This search determines which of 14 crystals of the ReO3 type reaches a density of 2.38 g/cm³ within 0.20 g/cm³. The density is obtained with PBE in VASP, for one candidate per run.

Each candidate is listed with its mean atomic mass, which does not need to be calculated.

```
candidate,mean atomic mass (u)
BiTe3,147.94
W3B,140.58
ScF3,25.49
AlC3,15.75
WSe3,105.19
Ga3C,55.29
WS3,70.00
Pb3Se,175.14
ZrBr3,82.73
B3As,26.84
WTe3,141.66
TiSe3,71.20
WO3,57.96
AlP3,29.98
```

Earlier results for crystals of the ReO3 type show that those with a higher mean atomic mass mostly have a higher density. This guides the choice of candidates.

The search begins with BiTe3, which gives 4.45 g/cm³. To lower the result, WSe3 is chosen, whose mean atomic mass is lower (105.19 u). Its value is 5.78 g/cm³. The result for WSe3 moved away from the target, contrary to the rule of thumb. Mean atomic mass therefore does not determine the outcome alone. The search continues. Since the value exceeds the target, the search moves to a lower mean atomic mass. Ga3C, at 55.29 u, gives 4.36 g/cm³. The value is too high. AlC3, with its lower mean atomic mass of 15.75 u, is calculated next and yields 1.72 g/cm³. Assuming a linear relation between the last two points gives 25.63 u. The remaining candidate closest to this in mean atomic mass is ScF3 (25.49 u). Its value is 2.51 g/cm³. The search is complete: the crystal sought has been identified after five runs.